At which biaxial strain in the (0001) plane does BN (R3m) reach a maximum zone-centre phonon frequency without LO shift of 1344 cm⁻¹, within 10 cm⁻¹? I worked this out with r2SCAN+rVV10 calculations in VASP. For the setting itself, the options are limited to -1, 0, +1 and +2 %.

At 0 %, the first result was 1364 cm⁻¹. The value was above the target, so I added a run at +1 % to see the direction. That gave 1309 cm⁻¹. Neither of the adjacent settings 0 % and +1 % gets within the tolerance, although 1344 cm⁻¹ lies between what they give. The best of them is 0 %, with 1364 cm⁻¹. By linear interpolation the target would be reached at about +0.4 %, which is not one of the available settings.